A step-by-step search among crystals with the fcc structure for a target phonon-limited resistivity at 300 K

The target is a phonon-limited resistivity at 300 K of 8.8 μΩ cm, with a tolerance of 1.0 μΩ cm. There are 11 crystals with the fcc structure to choose from. We calculate them one at a time, with PBEsol in ABINIT 10.8.3. Before we start, let us look at what is known. Earlier calculations provide the Drude plasma energy of each candidate. The table lists them.

```
candidate  Drude plasma energy (eV)
Cu                              9.0
Ca                              4.1
Rh                             10.2
Pd                              7.5
Ti                              6.0
Au                              8.9
Rb                              3.8
Al                             12.5
Zr                              6.9
Pt                              8.9
Re                              9.7
```

For crystals with the fcc structure, a higher Drude plasma energy mostly goes with a lower phonon-limited resistivity at 300 K. Earlier results show this. It helps us pick the next candidate. Our first choice is Au. For it we obtain 2.5 μΩ cm. This result is too low. So we pick a crystal with a lower Drude plasma energy. We choose Zr, whose Drude plasma energy is 6.9 eV. It gives 28.8 μΩ cm. This result is too high. So we pick a crystal with a higher Drude plasma energy. We choose Pd, whose Drude plasma energy is 7.5 eV. It gives 8.2 μΩ cm. That is a match. The crystal meets the target of 8.8 μΩ cm, and the search ends after three runs.